This section searches 12 films that contain caesium for an electron affinity of 5.06 eV, within 0.20 eV. Calculations are done individually with GPAW 26.7.0, using PBE.

Values of band gap for each candidate, from earlier calculations, are listed below.

```
candidate        crystal structure                     film  band gap (eV)
CsGaS2(001)                   C2/c                    8.3 Å           2.59
Cs2CdF4(001)                I4/mmm                    7.4 Å           3.96
Cs2PbCl6(110)                Fm-3m                    3.8 Å           1.80
CsRbF2(11-20)                 R-3m                    4.2 Å           4.44
Cs2PdI6(100)                I4/mmm                    4.6 Å           0.93
Cs3ClO(010)                   Pnma                    6.7 Å           0.92
Cs2CdCl4(100)               I4/mmm                    5.4 Å           3.52
CsPbBr3(100)                I4/mcm                    4.2 Å           1.91
CsRb2Cl3(001)                    –  11 Å, Rb at the surface           4.38
Cs2SnI4Br2(110)               Imm2                   13.7 Å           0.73
Cs2Se3(100)                 Cmc2_1                    4.1 Å           1.42
Cs2IF(11-20)                  R-3m                    7.2 Å           3.24
```

The selection uses a trend from earlier results for films that contain caesium: where the band gap is larger, the electron affinity is mostly smaller. First run: Cs2IF(11-20), with an electron affinity of 1.68 eV. Since the value is below the target, Cs2SnI4Br2(110) is chosen next for its smaller band gap of 0.73 eV. It yields 5.06 eV. This is the required crystal. The search is complete after two runs.